Worked example: the pressure at which AlGaInN3 (P3m1) reaches a given band gap

Worked exercise: using SCAN in VASP 6.6.1, determine the pressure for which the band gap of AlGaInN3 (P3m1) equals 1.17 eV to within 0.01 eV. All geometries were taken from earlier relaxations with PBE. The settings at which a run can be made are 0, 1.5, 3 and 6 GPa, and none besides.

A first calculation at 0 GPa yields 1.09 eV. With the first run made at a limit of the range and its value too low, settings on only one side are left for consideration. 3 GPa is selected next. The result is 1.15 eV. The direction was correct but the distance too small, so 6 GPa comes next, giving 1.20 eV. Between 3 GPa and 6 GPa there are no further settings, and although their results straddle 1.17 eV, neither is close enough. We report 3 GPa as the closest, at 1.15 eV. Drawing a straight line between the two results, the target would be met at about 4.2 GPa.